At what biaxial strain in the (10-10) plane does the volume per atom of Zn2CdHgS4 (P3m1) come to 22.48 Å³? A result within 0.04 Å³ is accepted, and each run is made with Stillinger-Weber in LAMMPS. It is assumed that runs are possible at -1, 0, +1 and +2 % and at no other settings.

The search is begun at −1 %, where 21.99 Å³ is found.

It is known that stretching a crystal usually gives it more volume. With the current value too low, the setting is therefore moved to +1 %, and 22.49 Å³ is obtained.

The result agrees with the target within the tolerance, so the search is stopped after two runs.